Searching crystals of space group Pa-3 for a wanted band gap

Here we have 11 crystals of space group Pa-3, and we want the one whose band gap is 2.687 eV, give or take 0.100 eV. The band gap of each candidate gets calculated with PBEsol in Quantum ESPRESSO, one after the other. Already known for each candidate is its mean atomic mass, shown below.

```
candidate  mean atomic mass (u)
SiAs2                     59.31
ZnSe2                     74.44
RuS2                      55.06
SiN2                      18.70
CdO2                      48.14
GeO2                      34.88
SiP2                      30.01
CuSe2                     73.83
HfV2O7                    39.24
SiSb2                     90.54
HgSe2                    119.51
```

Here is what guides the choice: among crystals of space group Pa-3, a higher mean atomic mass mostly goes with a smaller band gap, going by earlier results.

We start with RuS2, whose band gap comes out as 0.489 eV. This undershoots. The search turns to SiN2, whose mean atomic mass is lower at 18.70 u. The result is 5.106 eV. A linear estimate from the last two results suggests a mean atomic mass of roughly 37.75 u. The nearest remaining candidate is HfV2O7, with 39.24 u, and it gives 2.637 eV. So this is the crystal we were looking for.